Using MACE-MPA-0 in MACE, we search for the biaxial strain in the (0001) plane that gives NiS (NiAs type) a volume per atom of 13.313 Å³, within a tolerance of 0.020 Å³. Keep in mind that the runs are limited to -1, 0, +1 and +2 %.

At 0 %, the first result is 13.468 Å³. So far the result is too high. We know that stretching a crystal usually gives it more volume. That points us to −1 %, and this run gives 13.315 Å³. This is within the tolerance, and no further runs are needed.